The aim is to find the share of Si replaced by Al at which the lattice parameter a of HfTi3Si4 (Pm) reaches 5.084 Å, to within 0.003 Å. This is answered with PET-MAD-S 1.6 calculations in UPET 0.3.1. It should be borne in mind that the workflow permits runs at 0, 6.25, 12.5 and 25 % alone.

Run one is made at 25 % and gives 5.119 Å. Next is 6.25 %, which gives 5.069 Å. It was chosen because the first run, at an extreme of the range, gave a value above the target, so only one side of the range was left to search. The last two points, joined by a straight line, meet the target at around 11.9 %. Taking the nearest available setting, 12.5 %, the result is 5.084 Å. This is within tolerance of the target, so the search ends here.

The table below gives each of the runs described above, in the order in which they were completed.

```
share replaced (%)  a (Å)
25                  5.119
6.25                5.069
12.5                5.084
```